We search 11 films with (110) faces for an electron affinity of 4.09 eV, within 0.10 eV, using PBE+D3(BJ) calculations in CP2K, one candidate after another.

For each candidate, the band gap was obtained in earlier calculations. The values are collected here.

```
candidate      crystal structure                     film  band gap (eV)
LiCl(110)              rock salt                    5.4 Å            4.5
RbKIBr(110)               P4/mmm                   10.6 Å            4.1
InAs(110)            zinc blende                   12.9 Å            0.5
GaP(110)                       –   10 Å, P at the surface            1.0
Hg2TeSe(110)              Pmc2_1                    3.9 Å            1.0
GeSn(110)            zinc blende          8.6 Å, H-capped            0.7
AlAs(110)            zinc blende                   12.2 Å            1.1
LiGaO2(110)               P4/mmm                    8.5 Å            0.7
KF(110)                rock salt                    5.6 Å            4.3
Ga5As2P3(110)                  –  10 Å, As at the surface            0.8
ZnCdTe2(110)                   –   9 Å, Te at the surface            1.6
```

Earlier results for films with (110) faces show that those with a larger band gap mostly have a smaller electron affinity, and this guides the choice. The first candidate is InAs(110), with an electron affinity of 4.32 eV. That is too high, so the next candidate should have a larger band gap: Ga5As2P3(110), with 0.8 eV. It gives 3.99 eV. Since the result lies within the tolerance, the search is over and this crystal is the one sought.